Among 9 crystals that contain tantalum, one with a formation energy of -0.69 eV/atom, within 0.02 eV/atom, is sought. Calculations with LDA in GPAW are run one candidate at a time. The table below shows the volume per atom for each candidate. The values come from earlier calculations.

```
candidate	volume per atom (Å³)
HfTaNbC3 (P3m1)	11.13
Ta2Nb4C3 (P-3m1)	13.45
TaCu3S4 (P-43m)	19.30
Ta4Al11Pt (C222)	15.24
TaAlSiGeO8 (I-4m2)	9.90
YTaC2 (R-3m)	12.53
TaAl (P4/mmm)	15.99
TiTa5Al2C4 (P3m1)	12.71
TaNbMo2 (Cmmm)	15.93
```

Earlier results for crystals that contain tantalum show a trend. Those with a larger volume per atom mostly have a higher formation energy. We use this to guide the choice. For TaAl, the first candidate, the calculated formation energy is -0.22 eV/atom. The value exceeds the target. Ta2Nb4C3, whose volume per atom is smaller at 13.45 Å³, is calculated next. It gives -0.59 eV/atom. Joining the last two results by a straight line points to a volume per atom near 12.76 Å³. TiTa5Al2C4 is nearest among those left, with 12.71 Å³, and gives -0.69 eV/atom. This crystal meets the target. The search took three runs.